## Selecting one of the crystals of space group Pm that contain sulfur by its formation energy

Calculations with r2SCAN+D3(BJ) in the unnamed plane-wave code are run on 9 crystals of space group Pm that contain sulfur, one after the other, until one has a formation energy of −1.21 eV/atom within 0.04 eV/atom. For each candidate, the mean atomic mass is known in advance. The values are:

| candidate | mean atomic mass (u) |
|---|---|
| In2Bi2Te3S3 | 112.66 |
| TiPtSe2S2 | 77.50 |
| GaIn3Se3S | 85.39 |
| Ga2Bi2Te3S3 | 103.64 |
| Bi4Te2Se3S | 136.01 |
| Al2Bi2Te3S3 | 95.09 |
| ZrHfSn2S8 | 63.63 |
| Bi2Sb2Te3S3 | 114.05 |
| Nb2SO3 | 44.31 |

The choice is guided by earlier results for crystals of space group Pm that contain sulfur. In these, the formation energy is mostly higher where the mean atomic mass is higher.

First candidate: Bi2Sb2Te3S3. Result: −0.26 eV/atom.

Too high. Next is ZrHfSn2S8, whose mean atomic mass is lower at 63.63 u. The result is −1.22 eV/atom.

That is within the tolerance, so this crystal is the one sought. The search took two runs.